**Matching a wanted formation energy within a set of crystals of space group Cmmm**

Among 14 crystals of space group Cmmm, one with a formation energy of -1.8630 eV/atom, within 0.0600 eV/atom, is sought. Calculations with PBE in GPAW are run one candidate at a time.

Earlier calculations report the mean nearest-neighbour distance for all candidates. The values are collected in the following table.

| candidate | mean nearest-neighbour distance (Å) |
|---|---|
| SrCaFe4As4 | 2.5010 |
| TaV | 2.7107 |
| MgZnCl4 | 2.4580 |
| TaNbGa6 | 2.7094 |
| MgZnBr4 | 2.5999 |
| TiVGe2 | 2.5686 |
| BaCaAl4Ga4 | 2.7788 |
| ZrTi2Si2Ge | 2.6286 |
| TaGaSe4 | 2.5354 |
| GaIn7 | 3.2202 |
| TaMn | 2.5733 |
| CoNiCl2F2 | 2.1820 |
| Al3Rh2Ru | 2.5868 |
| WMoO4 | 1.9779 |

Among crystals of space group Cmmm, a larger mean nearest-neighbour distance mostly goes with a higher formation energy. This follows from earlier results and guides the search.

We start with SrCaFe4As4, which gives -0.5024 eV/atom. The result is above the target. The next choice is WMoO4, with a smaller mean nearest-neighbour distance of 1.9779 Å. It gives -1.8794 eV/atom. This crystal meets the target. The search took two runs.